The pressure is to be found at which IrSi (Pnma) has a lattice parameter a of 5.519 Å, within 0.002 Å. Calculations are done with r2SCAN in VASP 6.6.1. Runs can be performed at the following settings only: 0, 2.5, 5, 7.5 and 10 GPa.

At 0 GPa, the first result is 5.551 Å. The value so far is too high. Since pressure usually shortens the lattice parameters, 2.5 GPa was run next. It gave 5.539 Å. A straight line through the two latest results meets the target at about 6.7 GPa. The setting 7.5 GPa is taken as nearest and gives 5.518 Å. The target of 5.519 Å is met within the tolerance. The search is complete after three runs.

A summary of every run is given below, in the order of execution.

```
pressure (GPa),a (Å)
0,5.551
2.5,5.539
7.5,5.518
```